We searched 13 crystals of space group P4/mmm that contain boron for a density of 4.69 g/cm³ within 0.30 g/cm³, running r2SCAN in the unnamed code on one candidate at a time. The known mean atomic mass of all candidates is given below.

| candidate | mean atomic mass (u) |
|---|---|
| Sc2BN3 | 23.79 |
| ZrVB2 | 40.95 |
| Pt2B | 133.66 |
| HfVB2 | 62.76 |
| Ca3BN3 | 24.72 |
| Cd3BN3 | 55.72 |
| Hg3BN3 | 93.51 |
| TaNbB2 | 73.87 |
| Mg6Zn2BN | 30.14 |
| HfTiB2 | 61.99 |
| LaCd2Ru2B | 96.11 |
| ZrHfSiB | 77.15 |
| TiVB2 | 30.11 |

Among crystals of space group P4/mmm that contain boron, earlier results had shown that the density was mostly higher where the mean atomic mass was higher. We used this to pick candidates. For the first candidate, HfVB2, the density came out as 8.76 g/cm³. This was too high, so the next candidate had a lower mean atomic mass: TiVB2, at 30.11 u. It gave 4.72 g/cm³. It met the target of 4.69 g/cm³, so no further crystals were examined.